The task: find, among 10 crystals of space group I-42m, one with an effective electron mass of 0.61 mₑ, to within 0.10 mₑ. Each candidate is calculated separately with PBE in CP2K 2026.2. The structures used here come from an earlier relaxation with PBEsol.

The table lists the band gap for each candidate. These values come from earlier calculations.

```
candidate,band gap (eV)
LuScAl2O6,3.05
ScAl2BiO6,2.50
SrZr2PbO6,3.39
ScAl2GaO6,2.29
Hf3TiO8,3.41
TaSbO4F2,1.73
Ba6TiSiO10,2.91
Ba6SiSnO10,1.89
Zr2HfTiO8,3.41
LaLuAl2O6,3.81
```

Among crystals of space group I-42m, earlier results link band gap and effective electron mass: those with a larger band gap mostly have a larger effective electron mass. This helps us pick.

We calculate Ba6TiSiO10 first. It gives 1.73 mₑ. The result is above the target. Next: a crystal with a smaller band gap, namely ScAl2GaO6 (2.29 eV). Result: 0.72 mₑ. Since the result is too high, we choose a crystal with a smaller band gap. This is Ba6SiSnO10, at 1.89 eV. Its result is 0.56 mₑ. The result is within the tolerance of the target. We have found the crystal.